Candidates from a set of 12 crystals that contain hafnium are calculated one at a time with PBEsol in VASP, until one shows a density of states near the Fermi level of 0.24 states/eV per atom within 0.04 states/eV per atom.

Earlier calculations provide the mean nearest-neighbour distance for every candidate, as the following table shows.

<table>
<tr><th>candidate</th><th>mean nearest-neighbour distance (Å)</th></tr>
<tr><td>Li5HfAs2N (P4/mmm)</td><td>2.233</td></tr>
<tr><td>HfWSe5 (I4mm)</td><td>2.394</td></tr>
<tr><td>HfPbO2 (R3m)</td><td>2.112</td></tr>
<tr><td>HfTi3NbN5 (I4mm)</td><td>2.109</td></tr>
<tr><td>Zr2HfCN2 (I4/mmm)</td><td>2.275</td></tr>
<tr><td>Hf2InC (P6_3/mmc)</td><td>2.466</td></tr>
<tr><td>Hf3Ag (Cu3Au type)</td><td>3.040</td></tr>
<tr><td>Hf6SiSnB (P-6)</td><td>2.653</td></tr>
<tr><td>HfSnPbC (P3m1)</td><td>2.442</td></tr>
<tr><td>HfV2WSi4 (Pm)</td><td>2.495</td></tr>
<tr><td>Hf2VRh (P4/mmm)</td><td>2.793</td></tr>
<tr><td>HfCu (R-3m)</td><td>2.746</td></tr>
</table>

For crystals that contain hafnium, earlier results link a larger mean nearest-neighbour distance to a higher density of states near the Fermi level in most cases, which directs the search.

For Li5HfAs2N, the first candidate, we obtain a density of states near the Fermi level of 0.11 states/eV per atom. Being below the target, this points to a crystal with a larger mean nearest-neighbour distance, and Zr2HfCN2, at 2.275 Å, yields 0.25 states/eV per atom. With this result, the search finds the crystal that matches the target of 0.24 states/eV per atom.